### AcClO (P4/nmm): finding the share of Cl replaced by Br that gives the wanted mean nearest-neighbour distance

To find the share of Cl replaced by Br at which the mean nearest-neighbour distance of AcClO (P4/nmm) comes to 2.754 Å, give or take 0.003 Å, I did a series of r2SCAN runs in the unnamed code. Runs are possible at 0, 25, 50, 75 and 100 % and at no other settings.

Starting at 100 %, I get 2.793 Å.

The next run uses 75 % and gives 2.780 Å. I chose it because the first run, made at the extreme setting, gave a result that was too high, so only settings on one side were left.

By a straight line through the two latest results the target lies at about 25 %. At 25 %, the closest available, I get 2.755 Å.

This meets the target of 2.754 Å within the tolerance, and I stopped after three runs.